The task is to find the strain along [11-20] under uniaxial stress at which GaAlP2 (P3m1) has a transverse strain of 0.34 %, within 0.03 %, using PBE in VASP. Calculations are available only at the following settings: -1.5, -0.75, +0.75 and +1.5 %.

The search begins at -0.75 %, with a result of 0.17 %.
Because a crystal that is stretched in one direction usually shrinks across it and the value so far is too low, -1.5 % is the setting to try next. It gives 0.34 %.
The target of 0.34 % is thus met within the tolerance, and the search stops here.